### Finding the biaxial strain in the (010) plane that gives Ta3Al5 (Pmmm) a chosen volume per atom

Goal: a volume per atom of 16.22 Å³ for Ta3Al5 (Pmmm), within 0.03 Å³, by choosing the biaxial strain in the (010) plane. Method: PBE, run in CP2K. Runs are available only at -1.2, 0, +1.2 and +2.4 %.

The starting point is 0 %. There the value is 16.36 Å³.

At this point the value is too high. A known fact helps here: stretching a crystal usually gives it more volume. It points the search toward -1.2 %. The value for -1.2 % is 16.21 Å³.

This falls within the tolerance. No further runs are needed.

Interpolation gives about -1.12 % as the setting for exactly 16.22 Å³.